At which share of Ga replaced by In does the lattice parameter a of Al2Ga3P5 (Cm) reach 6.8765 Å, within 0.0200 Å? We answer this with PBEsol calculations in VASP. We can only run the calculation at 0, 33.3, 66.7, 83.3 and 100 %. No other settings are available.

The first run, at 83.3 %, gives 6.9388 Å.

Too high. With only one point, the direction is unclear. A run at 100 % gives 6.9895 Å.

The linear estimate from the last two runs is about 63 %. The closest setting we can use is 66.7 %. There the result is 6.8806 Å.

That is within the tolerance, so the search stops here.